I look among 12 crystals that contain sulfur for one with a band gap of 2.240 eV, within 0.100 eV. Each candidate is calculated separately with r2SCAN in GPAW 26.7.0. The following table gives the known mean atomic mass of every candidate.

| candidate | structure | mean atomic mass (u) |
|---|---|---|
| Cs2PtSn2S4 | Fmmm | 92 |
| Pb3TeSeS | P3m1 | 143 |
| PdPtS4 | Pca2_1 | 72 |
| RbScS2 | R-3m | 49 |
| Ag2GeS3 | Cmc2_1 | 64 |
| ZnBe5Cd3Hg3S12 | P31m | 60 |
| Li5PS4Cl2 | Amm2 | 22 |
| Cd5Se4S | R3m | 91 |
| MgCd2S3 | Imm2 | 58 |
| Li2CdSnS4 | Pmn2_1 | 47 |
| Zn2Cd2TeSeS2 | Pm | 78 |
| MgZn2S3 | Imm2 | 42 |

In earlier results for crystals that contain sulfur, the mean atomic mass and the band gap mostly move in opposite directions: a higher mean atomic mass usually means a smaller band gap. I let this guide the search.

For Ag2GeS3, the first candidate, I get a band gap of 0.900 eV. I need a higher value, so I go to a crystal with a lower mean atomic mass. For Li5PS4Cl2, with 22 u, I get 3.089 eV. From a linear estimate through the last two results, I expect the target near a mean atomic mass of 38 u. The closest remaining candidate is MgZn2S3, at 42 u. It yields 3.114 eV. The rule of thumb fails for MgZn2S3, whose result moved away from the target. Clearly mean atomic mass does not decide everything. I continue. Since the value is too high, I move to ZnBe5Cd3Hg3S12, whose mean atomic mass is higher at 60 u. The result is 1.238 eV. The last two results, joined by a straight line, point to a mean atomic mass of about 50 u. I pick RbScS2, the nearest remaining candidate with 49 u, which gives 2.143 eV. This is the crystal I was looking for, so the search ends after five runs.